### Selecting from sheets that contain hydrogen by electron affinity

Search over 9 sheets that contain hydrogen for an electron affinity of 1.045 eV, within 0.030 eV. One PBE+D3(BJ) calculation per candidate, run in VASP.

From earlier calculations, the band gap of each candidate is known:

| candidate | form | band gap (eV) |
|---|---|---|
| CdH2O2 | 3 layers | 1.86 |
| MgH2O2 | 5 layers | 3.37 |
| CaCdH4O4 | 3 layers | 2.73 |
| LiPH2O2 | single layer | 5.38 |
| NaBH4O4 | 2 layers | 4.66 |
| CaH2O2 | 4 layers | 3.71 |
| HC | 2 layers | 3.49 |
| MgCdH4O4 | 2 layers | 2.46 |
| MgZnH4O4 | 2 layers | 2.56 |

Earlier results for sheets that contain hydrogen show that those with a larger band gap mostly have a smaller electron affinity. This guides the choice of the next candidate.

Run 1, MgZnH4O4: 1.276 eV. The result is too high. Moving to a larger band gap, CaCdH4O4 at 2.73 eV gives 1.818 eV. CaCdH4O4 went the wrong way despite its band gap, so the band gap alone does not decide. Continuing. To bring the value down, CaH2O2 is chosen for its larger band gap (3.71 eV). Result: 1.063 eV. That is within the tolerance around the target of 1.045 eV, so this crystal is the answer. The search took three runs.